The question is at which pressure the linear thermal expansion coefficient at 300 K of TiAl (P4/mmm) reaches 7.1 ×10⁻⁶/K, within 0.1 ×10⁻⁶/K. I answer it with PBEsol calculations in VASP 6.6.1. My calculations are restricted to the settings 0, 2, 4, 6 and 8 GPa, so I cannot evaluate any value in between.

I begin with a run at 0 GPa and obtain 9.2 ×10⁻⁶/K.

The first run, at the extreme end of the available settings, gave a result that was too high, so only the settings on one side of it remain. I continue with 2 GPa, which gives 8.6 ×10⁻⁶/K.

The value moved toward the target without reaching it, so I continue to 4 GPa. It gives 8.0 ×10⁻⁶/K.

Moving in the same direction, I run next at 6 GPa and obtain 7.5 ×10⁻⁶/K.

Drawing a straight line through the last two runs puts the target at roughly 7.6 GPa. I take 8 GPa, the nearest available, and get 7.1 ×10⁻⁶/K.

The result lies within the tolerance. I end the search after five runs.